This search sought the biaxial strain in the (10-10) plane giving AlIn2Cu3O6 (P-3m1) an in-plane stress of 1.4 GPa, within 0.3 GPa. All runs used PBEsol with VASP 6.6.1. Runs were possible only at -1, -0.5, +0.5 and +1 %.

Run 1 was made at +1 % and gave 2.9 GPa. The last value came out too high. As more stretching needs more tensile stress, the appropriate side was clear, and −0.5 % produced −1.5 GPa. A linear estimate from the last two runs put the target near +0.49 %. The run at +0.5 %, the closest setting available, gave 1.5 GPa. This was within the tolerance, and the search for 1.4 GPa ended after three runs.